Question: which of 12 crystals that contain magnesium has a formation energy of −0.5138 eV/atom, within 0.0800 eV/atom? The formation energy is calculated with PBEsol in GPAW, one candidate at a time. The volume per atom of every candidate is known from earlier calculations and listed below.

```
candidate   structure  volume per atom (Å³)
MgCdTeS          P3m1                 28.38
MgScGe2          Amm2                 18.87
MgScGaC2        P-4m2                 14.42
MgPbSb4O12      P-31m                 13.09
MgZnSi2O6          R3                  8.99
Mg2In3As3        P4mm                 21.49
Mg2ZnCdO4        P4mm                 10.55
MgGeO2         Cmc2_1                 11.82
MgCdSn2O6          R3                 12.06
MgCd2Se3        I-4m2                 27.36
MgHgSn2As4        I-4                 27.83
Mg2Zn3CdO6         R3                 12.46
```

Since a larger volume per atom has mostly meant a higher formation energy for crystals that contain magnesium in earlier results, the next candidate is picked by its volume per atom. Mg2In3As3 comes first. Its formation energy is −0.0220 eV/atom. The result is too high. Next comes MgScGe2, whose volume per atom is smaller (18.87 Å³). It gives −0.4946 eV/atom. This is the crystal that was wanted, and the search ends.